To find the biaxial strain in the (0001) plane at which SiC (P3m1) has a volume per atom of 10.14 Å³ (within 0.03 Å³), calculations were run with MEAM using LAMMPS. Calculations exist at -3.6, -2.4, -1.2 and 0 %. Settings in between were not run.

At 0 %, the first calculation gives 10.35 Å³. The value so far is too high. Since stretching a crystal usually gives it more volume, the next run uses −1.2 %, which gives 10.16 Å³. This is within the tolerance, so the search ends at −1.2 % with 10.16 Å³, after two runs in total.